Out of 13 crystals that contain oxygen, we want the one with a maximum instantaneous d-shell moment of 1.86 μB, within 0.10 μB. Candidates are calculated in turn with PBEsol+DMFT, using w2dynamics 1.1.5 on the bands of Quantum ESPRESSO 7.5. We used structures already relaxed with r2SCAN and did not relax them again. The DMFT results are for the paramagnetic state at 600 K. Earlier calculations provide the maximum lasting d-shell moment for every candidate, listed in the following table.

\begin{tabular}{lr}
\hline
candidate & max. lasting moment of a d shell (μB) \\
\hline
Mn3WO6 (R-3) & 4.83 \\
Ba2MoO4 (I4/mmm) & 1.02 \\
Ca2LiRuO6 (I4/m) & 0.52 \\
LuVO4 (I4\_1/amd) & 0.03 \\
Al3WMo2O12 (C2/m) & 0.31 \\
TiVO4 (I-4m2) & 0.92 \\
Ba2TaFeO6 (Fm-3m) & 4.72 \\
Ba2SrFe3O9 (P-3m1) & 3.82 \\
Mg2VO3 (Immm) & 2.91 \\
Ba2HfNbO6 (R-3m) & 0.31 \\
CaRu2O6 (P-31m) & 0.87 \\
LaTiAl2O6 (P4/mmm) & 0.98 \\
Ti6NO2 (P-31m) & 0.13 \\
\hline
\end{tabular}

For crystals that contain oxygen, earlier results point to a pattern: when the maximum lasting d-shell moment is larger, the maximum instantaneous d-shell moment is mostly larger as well. We choose candidates with that in mind.

The first calculation, for Mn3WO6, gives a maximum instantaneous d-shell moment of 4.84 μB. That is too high, so the next pick has a smaller maximum lasting d-shell moment: CaRu2O6, at 0.87 μB. It gives 1.89 μB. That matches the target 1.86 μB within the tolerance, so this is the crystal we wanted.